Objective: find the biaxial strain in the (001) plane at which the in-plane stress of NaFeO2 (C2/m) reaches -5.6 GPa within 0.5 GPa. Each run is an AM05 calculation in SIESTA 5.4.2. Runs are available only at the following settings: -2, -1, +1 and +2 %.

The first run is made at -1 % and gives -2.9 GPa.

As more stretching needs more tensile stress, a value that is too high indicates on which side to continue. The next run uses -2 % and yields -5.4 GPa. The search is terminated: the tolerance is satisfied after two runs.